**Search for the number of layers that gives GaS (P6_3/mmc) a target minimum direct gap**

At which number of layers does GaS (P6_3/mmc) have a minimum direct gap of 2.784 eV? A deviation of up to 0.050 eV is accepted. The search uses r2SCAN calculations run in GPAW 26.7.0. The geometries come from a prior relaxation with PBE+D3(BJ). Runs are possible only at the following settings: 1, 2, 3 and 4 layers.

Run 1: 1 layer. Result: 3.289 eV. Run 1 used the outermost setting. The value was above the target. Settings past this end do not exist. The search therefore continues inward with 3 layers. This run gives 2.520 eV.

The target lies between the results at 1 layer and 3 layers. The next run is at 2 layers, between the two. It gives 2.755 eV. This value is within the tolerance around the target of 2.784 eV. The search is complete after three runs.